The aim is to find, among 12 crystals of space group P4mm that contain silicon, one with a maximum zone-centre phonon frequency without LO shift of 387.8 cm⁻¹ (tolerance 4.0 cm⁻¹). Candidates are calculated one by one using PET-OMat-S in UPET 0.3.1. Earlier calculations give the following values of mean nearest-neighbour distance for the candidates:

| candidate | mean nearest-neighbour distance (Å) |
|---|---|
| SrIn2Si2 | 2.850 |
| ZrHfCu2Si4 | 2.551 |
| Ti2V2SiGe | 2.568 |
| CaIn2Si2 | 2.809 |
| PtIr3Si4 | 2.422 |
| NiPdSiGe | 2.398 |
| Co2Pd2RuSi5 | 2.487 |
| Na2Al2SiGe | 2.775 |
| Pt2SiGe | 2.487 |
| BaIn2Si2 | 2.893 |
| MgIn2Si2 | 2.714 |
| NiRuSi2 | 2.357 |

Among crystals of space group P4mm that contain silicon, a larger mean nearest-neighbour distance has mostly gone with a lower maximum zone-centre phonon frequency without LO shift in earlier results. The search used this as a guide. First candidate: SrIn2Si2, 283.7 cm⁻¹. As the result falls short of the target, the next candidate has a smaller mean nearest-neighbour distance. NiPdSiGe (2.398 Å) yields 344.8 cm⁻¹. Too low. Moving to a smaller mean nearest-neighbour distance, the search takes NiRuSi2, at 2.357 Å, which returns 386.1 cm⁻¹. As this is close enough to the target of 387.8 cm⁻¹, no further crystals were examined.